## Search for the biaxial strain in the (001) plane at which NiCu9Pt2 (Cmmm) reaches a given volume per atom

For NiCu9Pt2 (Cmmm), the biaxial strain in the (001) plane is varied until the volume per atom comes to 12.603 Å³ within 0.009 Å³. Runs use UPET with PET-OMat-S. Only the settings 0, +1.5, +3 and +4.5 % are available for runs.

A first run at 0 % yields 12.422 Å³. The current value is too low. Since stretching a crystal usually gives it more volume, the next run uses +1.5 %, which gives 12.516 Å³.

From a straight line through the last two results, the target lies near +2.9 %. At +3 %, the closest available setting, the result is 12.579 Å³. The last step moved toward the target without reaching it. At +4.5 %, further on, the result is 12.623 Å³. The target 12.603 Å³ lies between the results for the neighbouring settings +3 % and +4.5 %, but neither is within the tolerance. The closest is +4.5 %, with 12.623 Å³. A straight line between the two results reaches the target at about +3.8 %.